The mean nearest-neighbour distance of YScO3 (P6_3/mmc) should come to 2.150 Å, within 0.002 Å. Runs with PBE in VASP search for the pressure that gives it. We can run at 0, 3, 6 and 9 GPa only.

Starting at 0 GPa gives 2.193 Å. Because pressure usually brings the atoms closer together, a value that is too high points to 3 GPa as the next setting. It gives 2.178 Å.

Drawing a straight line through the last two results puts the target near 8.6 GPa. The closest available setting is 9 GPa, which gives 2.150 Å. With this result inside the tolerance, the search is complete.

For reference, here are all runs described above, in the order they were made:

\begin{tabular}{lr}
\hline
pressure (GPa) & mean nearest-neighbour distance (Å) \\
\hline
0 & 2.193 \\
3 & 2.178 \\
9 & 2.150 \\
\hline
\end{tabular}